Goal: a mean nearest-neighbour distance of 2.210 Å for Re3B (Cmcm), within 0.002 Å, by adjusting the biaxial strain in the (001) plane. All runs use LDA in VASP. The available settings are -2.25, -1.5, -0.75 and 0 %. I cannot run the calculation at any other value.

Starting at 0 %, I get 2.217 Å. At this point the result was too high. It is known that stretching a crystal usually moves its atoms apart, so the next run used -1.5 % and gave 2.195 Å. A straight line through the last two runs reaches the target at about -0.48 %. The nearest available setting is -0.75 %, which gives 2.206 Å. Neither -0.75 % nor 0 % is close enough, although the target of 2.210 Å lies between their results and no setting sits between them. The better of the two is -0.75 % at 2.206 Å. Drawing a straight line between the two results, I estimate about -0.48 %.